From a pool of 10 crystals of space group Cm, one candidate at a time is calculated with HSE06 in VASP, with the goal of finding a density of 5.46 g/cm³ to within 0.10 g/cm³. The mean atomic mass, already known for every candidate, is listed below.

<table>
<tr><th>candidate</th><th>mean atomic mass (u)</th></tr>
<tr><td>Na2TiZnSe3S</td><td>54</td></tr>
<tr><td>MgVPO6</td><td>22</td></tr>
<tr><td>Ag2HgSiTe3Se</td><td>113</td></tr>
<tr><td>Ag2HgSiTe3S</td><td>107</td></tr>
<tr><td>AlCdAgTe3</td><td>105</td></tr>
<tr><td>B2SbAs</td><td>55</td></tr>
<tr><td>Ag2HgSiTe3O</td><td>105</td></tr>
<tr><td>InCdAgSe3</td><td>95</td></tr>
<tr><td>Mg2TeS</td><td>52</td></tr>
<tr><td>Cu2HgSnSeS3</td><td>78</td></tr>
</table>

Previous results for crystals of space group Cm reveal a positive correlation: those with a higher mean atomic mass mostly exhibit a higher density. This informs the order of evaluation.

The search starts with Ag2HgSiTe3S, yielding 5.98 g/cm³.

With the value too high, a lower mean atomic mass is sought, and InCdAgSe3 (95 u) is selected. It returns 5.54 g/cm³.

Agreement with 5.46 g/cm³ is achieved within the tolerance, identifying this crystal as the one sought.